Question: at what thickness of a film with (001) faces does the mean nearest-neighbour distance of K3SbS4 (I-43m) reach 2.6413 Å, within 0.0005 Å? I answered this with PET-OMAD-S calculations in UPET. Only 7.7, 11.5, 15.3 and 19.2 Å can be run, and nothing in between.

The initial calculation at 19.2 Å gives 2.6446 Å. Result of the first run is too high, and it was taken at the outermost setting. The search therefore continues on the only side left, with 15.3 Å, giving 2.6429 Å. Not far enough yet, so further along at 7.7 Å. Result: 2.6351 Å. The target lies between the results at 7.7 Å and 15.3 Å, so next is 11.5 Å: 2.6412 Å. That is close enough to 2.6413 Å to be within the tolerance, so no further runs are needed.

The table below lists every run from this procedure in the order it was carried out.

| thickness (Å) | mean nearest-neighbour distance (Å) |
|---|---|
| 19.2 | 2.6446 |
| 15.3 | 2.6429 |
| 7.7 | 2.6351 |
| 11.5 | 2.6412 |